### Determination of the biaxial strain in the (001) plane that sets the density of SiO2 (rutile)

This search looks for the biaxial strain in the (001) plane that gives SiO2 (rutile) a density of 4.272 g/cm³, allowing 0.010 g/cm³. All runs are done in the unnamed code with r2SCAN. For this search, runs are limited to -2, -1, 0, +1 and +2 %.

Run 1 is made at +2 %. Result: 4.144 g/cm³. With the result too low, the search turns to the side indicated by physics: stretching a crystal usually lowers its density. Accordingly, +1 % is run next and returns 4.207 g/cm³. A straight line through the last two runs reaches the target at about 0.0 %. The nearest available setting is 0 %, which gives 4.270 g/cm³. This meets the target of 4.272 g/cm³ within the tolerance, and the search is complete after three runs.